It is to be determined at which biaxial strain in the (111) plane the Fermi velocity of AlCo (CsCl type) reaches 3.17 ×10⁵ m/s, within 0.01 ×10⁵ m/s. This is answered by calculations with PBEsol in VASP 6.6.1. Only the settings 0, +0.75, +1.5 and +2.25 % are available for runs.

The first run is made at +2.25 % and gives 3.07 ×10⁵ m/s. With the first run made at a limit of the range and its value too low, settings on only one side are left for consideration. +1.5 % is selected next. The result is 3.12 ×10⁵ m/s.

From a linear estimate based on the last two results, the target is expected near +0.75 %. The closest setting that can be used is +0.75 %, where 3.17 ×10⁵ m/s is obtained. The search therefore ends, the target of 3.17 ×10⁵ m/s having been reached within the tolerance after three runs.